Dependence of the band gap of In6Se5S (single layer) on strain along a shortest lattice vector under uniaxial stress

The aim is to find the strain along a shortest lattice vector under uniaxial stress for which In6Se5S (single layer) has a band gap of 2.13 eV, to within 0.01 eV. Calculations with r2SCAN+D3(BJ), carried out in the unnamed code, serve this purpose. Results can be obtained at -2, -1, 0, +1 and +2 %, and at no other settings.

The first run, at 0 %, gives 2.06 eV.

The result lies below the target. Since one run alone does not show which way to go, a further calculation follows at +2 %. It yields 1.92 eV.

The last two runs, joined by a straight line, indicate the target at roughly -1.0 %. The closest setting that can be used is -1 %, where the result is 2.13 eV.

The value falls within the accepted tolerance, which brings the search to an end after three runs.